Task: among 9 crystals of space group R3, find one with a Sommerfeld coefficient of 1.257 mJ/(K²·mol of atoms), within 0.030 mJ/(K²·mol of atoms). Each candidate is calculated separately with PBEsol+DMFT in w2dynamics. Structures were not relaxed with the method used here but earlier, with r2SCAN. The DMFT results are for the paramagnetic state at 600 K. For each candidate, the maximum instantaneous d-shell moment was obtained in earlier calculations. The values are collected here.

```
candidate	max. instantaneous moment of a d shell (μB)
TaWMoN3	1.7
TaWMoAs3	1.8
PdPt3Te5Se3	0.8
Co3IrSi3Ge	1.3
Co3PdSi3Ge	1.3
Co3PtSi4	1.3
Co3NiSi3Ge	1.3
TaWMoP3	1.7
Co3IrSi4	1.3
```

The choice is guided by earlier results for crystals of space group R3, where a larger Sommerfeld coefficient is mostly found together with a larger maximum instantaneous d-shell moment. The search begins with TaWMoAs3, whose Sommerfeld coefficient is 1.489 mJ/(K²·mol of atoms). Since the result is too high, we pick a crystal with a smaller maximum instantaneous d-shell moment, namely TaWMoN3 (1.7 μB), and get 1.273 mJ/(K²·mol of atoms). Here the search ends, since this is the crystal we wanted.